Using HSE06 in VASP 6.6.1, we calculate the electron affinity of 13 films with (001) faces one by one until one comes within 0.1 eV of 0.9 eV. All geometries were relaxed with PBE beforehand. We start from the band gap of the candidates, which earlier calculations have already provided.

\begin{tabular}{lrrr}
\hline
candidate & crystal structure & film & band gap (eV) \\
\hline
KF(001) & – & 8 Å, K at the surface & 6.65 \\
CdSbS2Cl(001) & Pnma & 6.4 Å & 2.03 \\
HfTiO4(001) & P2/c & 7.7 Å & 3.79 \\
Si2GeN4(001) & P2\_1/m & 13.6 Å & 2.64 \\
Na2InCuP2(001) & P-4m2 & 14.2 Å & 0.80 \\
SrO(001) & rock salt & 10.4 Å & 3.37 \\
RbBH4(001) & F-43m & 7.0 Å & 6.69 \\
ZrSiO4(001) & I4\_1/a & 10.6 Å & 5.67 \\
Sc3In2N5(001) & – & 11 Å, In at the surface & 1.20 \\
GaN(001) & rock salt & 10.7 Å & 0.89 \\
ZnWO4(001) & P2/c & 10.0 Å & 4.70 \\
SnO2(001) & rutile & 8.1 Å & 1.92 \\
OsS2(001) & Pa-3 & 11.3 Å & 1.16 \\
\hline
\end{tabular}

In earlier results for films with (001) faces, the crystals with a smaller electron affinity were mostly the ones with a larger band gap, so we use the band gap to guide the search.

1. We start with Na2InCuP2(001), which gives 1.8 eV.
2. That is too high. The next candidate, CdSbS2Cl(001), has a larger band gap (2.03 eV) and gives 4.2 eV.
3. For CdSbS2Cl(001), the value went the wrong way despite the rule of thumb. Clearly the band gap does not tell the whole story, but we keep going. To bring the value down, we choose a crystal with a larger band gap, namely KF(001) (6.65 eV). The result is 0.9 eV.

This is close enough to the target of 0.9 eV, so the search ends with this crystal after three runs.